# Target minimum direct gap for WTeSe (single layer): search over biaxial strain in its plane

At which biaxial strain in its plane does the minimum direct gap of WTeSe (single layer) reach 1.174 eV, within 0.020 eV? We answer this with PBE calculations in the unnamed code. We can run the calculation at 0, +1.5, +3 and +4.5 %, but not at any other setting.

The search begins at 0 %, which gives 1.351 eV. Run one was made at the edge of the available settings. Its value was too high, which leaves settings on one side only. Setting +1.5 % comes next and gives 1.187 eV. This is within the tolerance, so the search stops here.